Target: density of GaP (zinc blende) equal to 2.3 g/cm³, tolerance 0.1 g/cm³. Variable: share of Ga replaced by Al. Method: MACE-MPA-0. Program: MACE 0.3.16. Runs are available only at the following settings: 0, 25, 50, 75 and 100 %.

At 75 %, the calculated value is 2.7 g/cm³.

This is above the target. One run does not show in which direction to move, so a second run is made at 100 %. It gives 2.3 g/cm³. This meets the target within the tolerance, which concludes the search.